Locating a desired formation energy among crystals that contain magnesium

Which of 11 crystals that contain magnesium comes to a formation energy of -0.403 eV/atom, within 0.050 eV/atom? Calculations with PBEsol in SIESTA, made one candidate at a time, answer this. I list below the volume per atom of the candidates, as known from earlier calculations.

| candidate | structure | volume per atom (Å³) |
|---|---|---|
| MgS | NiAs type | 17.8 |
| Mg3SnTe2Se2 | Pmmm | 25.2 |
| MgZnHg2Te4 | Pmm2 | 33.4 |
| Mg4Te2SeS | Cm | 29.1 |
| MgCdHg2S4 | Pmm2 | 24.7 |
| CaMgCuS3 | P-62m | 20.5 |
| MgZn2Te3 | P3m1 | 30.4 |
| Mg4TeSe2S | Pm | 27.2 |
| MgPb2SeS2 | P-3m1 | 24.3 |
| MgZn6CdO8 | Imm2 | 12.9 |
| MgZn2O3 | C2/m | 9.6 |

Among crystals that contain magnesium, a larger volume per atom has mostly gone with a higher formation energy in earlier results. This guided the choice of candidates.

I began with MgCdHg2S4, which gave -0.686 eV/atom. As the result was below the target, the next candidate needed a larger volume per atom. Mg4Te2SeS, with 29.1 Å³, gave -1.036 eV/atom. Mg4Te2SeS did not follow the expected trend, and its result lies further from the target. Factors other than the volume per atom evidently play a part. As the result was below the target, the next candidate needed a larger volume per atom. MgZnHg2Te4, with 33.4 Å³, gave -0.324 eV/atom. From the last two results, a linear estimate pointed to a volume per atom of about 32.9 Å³. Among the remaining candidates, MgZn2Te3 was closest, with 30.4 Å³, and its result was -0.428 eV/atom. Its value matches the target of -0.403 eV/atom within the tolerance, so this is the crystal I was looking for.